# Matching a wanted density within a set of crystals of two elements

This search looks among 10 crystals of two elements for one with a density of 10.38 g/cm³, within 0.30 g/cm³. Candidates are calculated one by one with PBEsol in the unnamed code.

The mean atomic mass is known for all candidates. It is listed below.

| candidate | mean atomic mass (u) |
|---|---|
| GdY5 (Amm2) | 100.30 |
| Al3Rh (Cu3Au type) | 45.96 |
| In2S3 (P-3m1) | 65.16 |
| BN (wurtzite) | 12.41 |
| Ni2Ag3 (C2/m) | 88.20 |
| BaSi4 (I4/mmm) | 49.93 |
| SrPd5 (P6/mmm) | 103.29 |
| InAu3 (Cu3Au type) | 176.43 |
| In3Ru (P4_2/mnm) | 111.38 |
| TaAl (CsCl type) | 103.97 |

We choose candidates using a trend in earlier results for crystals of two elements. In these, the density is mostly higher when the mean atomic mass is higher.

The search begins with SrPd5. Its density is 9.49 g/cm³. The result is below the target. The next choice is TaAl, with a higher mean atomic mass of 103.97 u. It gives 10.58 g/cm³. This is the crystal we were looking for. No more candidates are needed.